Using Quantum ESPRESSO with PBEsol, candidates among 9 crystals of space group Pm-3m are calculated one by one until one has a Young's modulus of 137.6 GPa, within 5.0 GPa. Known mean nearest-neighbour distance values for the candidates, from earlier calculations:

| candidate | mean nearest-neighbour distance (Å) |
|---|---|
| RbNa3Br4 | 3.1321 |
| Ca4SeO3 | 2.5745 |
| K4HCl3 | 3.0706 |
| Sc3TlC | 2.4356 |
| K3LiBr4 | 3.1742 |
| K4HBr3 | 3.2083 |
| Pb4Te3S | 3.1604 |
| K4HF3 | 2.6677 |
| K4IF3 | 3.0307 |

Choice of candidate uses a trend from earlier results: among crystals of space group Pm-3m, those with a larger mean nearest-neighbour distance mostly have a lower Young's modulus.

Run 1 is K3LiBr4. Result: 23.4 GPa. The result lies below the target. The next candidate therefore has a smaller mean nearest-neighbour distance: K4HF3, at 2.6677 Å, which gives 41.9 GPa. To bring the value up, Sc3TlC is chosen (mean nearest-neighbour distance 2.4356 Å, smaller). Result: 207.6 GPa. By a straight-line estimate the target lies at a mean nearest-neighbour distance of about 2.5337 Å. Next is Ca4SeO3 (2.5745 Å), the closest left: 140.6 GPa. Close enough to 137.6 GPa, so this crystal is the answer. Stopped after four runs.